### A hunt through crystals that contain antimony for a given effective hole mass

Among 13 crystals that contain antimony, we seek one whose effective hole mass is 0.229 mₑ, within 0.030 mₑ. Calculations with PBEsol in FLEUR MaX-R8.1 check the candidates one at a time. The structures themselves were not relaxed here. That was done before, with r2SCAN.

Earlier calculations give the band gap of each candidate. The table lists them.

```
candidate      structure  band gap (eV)
NaSrSb      half-Heusler          1.468
CsMgSb            P4/nmm          0.813
TlSbO3               R-3          2.562
Na3Sb           P6_3/mmc          0.405
Sr4Sb2O           I4/mmm          0.943
NaLi2LaSb2         P-3m1          0.311
Li9SbAs2            Immm          0.918
InAlSb2             P3m1          0.304
RbMgSb            P4/nmm          1.078
LiSbS2              P3m1          0.627
Al3GaSbAs3           R3m          0.533
CsLi2Sb          Heusler          0.730
InAlSb2              R3m          0.310
```

A rule of thumb guides the next pick. In earlier results for crystals that contain antimony, those with a larger band gap mostly have a larger effective hole mass. The first candidate is InAlSb2 (P3m1). Its effective hole mass comes out at 0.068 mₑ. That is too low. So the next crystal should have a larger band gap. We pick Na3Sb, with 0.405 eV. It gives 0.177 mₑ. The result is below the target. We turn to a crystal with a larger band gap: Al3GaSbAs3, at 0.533 eV. Its result is 0.157 mₑ. Against expectation, Al3GaSbAs3 moved the value away from the target. The band gap is only part of the story. We keep looking. To bring the value up, we need a larger band gap. CsLi2Sb has 0.730 eV and gives 0.209 mₑ. This crystal is the one that was sought, and the search stops.